## Searching crystals of two elements for a wanted band gap

This entry records a search among 10 crystals of two elements for a band gap of 4.162 eV, within 0.200 eV. I run LMBJ in VASP for one candidate at a time. The crystal structures were relaxed beforehand with r2SCAN, not with the method used here. Each candidate is listed with its mean atomic mass, known beforehand.

| candidate | mean atomic mass (u) |
|---|---|
| BeO (wurtzite) | 13 |
| BaO (P6_3/mmc) | 77 |
| BaO2 (I4/mmm) | 56 |
| GaSb (zinc blende) | 96 |
| PbSe2 (Pbcn) | 122 |
| SnS (Cmcm) | 75 |
| GeC (P6_3mc) | 42 |
| Ga2O3 (C2/m) | 37 |
| In2O3 (C2/m) | 56 |
| CdO (wurtzite) | 64 |

I rely on a trend seen in earlier results for crystals of two elements: those with a higher mean atomic mass mostly have a smaller band gap. The first run, on GaSb, gives 0.779 eV. Too low, so I move to a lower mean atomic mass and pick BaO2 (56 u). The result is 4.214 eV. This crystal meets the target within the tolerance, and I stopped after two runs.